At which biaxial strain in the (001) plane does Ti2WMoCN (Imm2) have a density of 8.67 g/cm³, within 0.01 g/cm³? This is determined with PBE calculations in VASP. Only the following settings are available for runs: 0, +0.5, +1 and +1.5 %.

Run 1 is at 0 %: 8.75 g/cm³. The value is too high. Since stretching a crystal usually lowers its density, the next run uses +0.5 %, which gives 8.71 g/cm³. A straight line through the last two runs reaches the target near +1.00 %. The nearest available setting, +1 %, gives 8.67 g/cm³. The target is met within the tolerance, which ends the search.